Choosing the pressure that gives Na2Li2SeO (R3m) its target band gap

Task: determine the pressure for which the band gap of Na2Li2SeO (R3m) equals 2.310 eV to within 0.030 eV, using PBE+D3(BJ) calculations in CP2K. Structural relaxation had been carried out beforehand with PBEsol. Only 0, 3, 6 and 12 GPa may be used as settings for the runs.

We start at 3 GPa and obtain 1.829 eV. Too low, but the direction cannot be judged from one point. A second run at 0 GPa gives 1.677 eV. Linearly, the target would lie at about 12.5 GPa. The closest setting available is 12 GPa. It gives 2.291 eV. This falls within the tolerance, which ends the search.